This entry determines the pressure at which BaPbNCl (Pmm2) attains a lattice parameter b of 5.5544 Å, within a tolerance of 0.0080 Å. The calculations use HSE06 and were run in the unnamed plane-wave code. Calculations can be performed only at the following settings: 0, 1.5, 3, 4.5 and 6 GPa.

The first run, at 1.5 GPa, gives 5.5996 Å. At this stage the result is too high. It is known that pressure usually shortens the lattice parameters, and the search therefore moves to 4.5 GPa, where the value is 5.5164 Å. A linear estimate from the last two results places the target near 3.1 GPa. The run is therefore made at 3 GPa, the closest setting available, and yields 5.5566 Å. This result agrees with the target of 5.5544 Å within the tolerance, and the search ends after three runs.